# Finding the thickness of a film with (100) faces at which Na3BiO4 (I-42m) reaches a target mean nearest-neighbour distance

The question: at which thickness of a film with (100) faces does the mean nearest-neighbour distance of Na3BiO4 (I-42m) reach 2.109 Å, within 0.001 Å? We answer it with PBE calculations in the unnamed plane-wave code. The setting is limited to a fixed set. It can take 5.2, 7.9, 10.5 and 13.1 Å, and nothing in between.

The first run is at 7.9 Å. It gives 2.104 Å. The result lies below the target. To see which way to move, we run at 5.2 Å. The value there is 2.088 Å. That step went the wrong way. A run on the other side, at 10.5 Å, gives 2.109 Å. That is close enough to 2.109 Å. We stop here.